The question addressed here is what strain along [100] under uniaxial stress gives Ti2CoCu (P4/mmm) a Fermi velocity of 2.62 ×10⁵ m/s, to within 0.01 ×10⁵ m/s. Each step is a calculation with r2SCAN, carried out in the unnamed code. The available settings are limited to -2, -1, 0, +1 and +2 %.

A first calculation at +1 % returns 2.56 ×10⁵ m/s. The value is below the target. With only one point the direction is unclear, so +2 % is tried next, giving 2.53 ×10⁵ m/s. The last two runs, joined by a straight line, point to about -1.0 %. Taking the nearest available setting, -1 %, gives 2.69 ×10⁵ m/s. Drawing a straight line through the last two results puts the target near +0.3 %. At 0 %, the nearest setting available, the value is 2.62 ×10⁵ m/s. This is within the tolerance of the target, so the search ends here.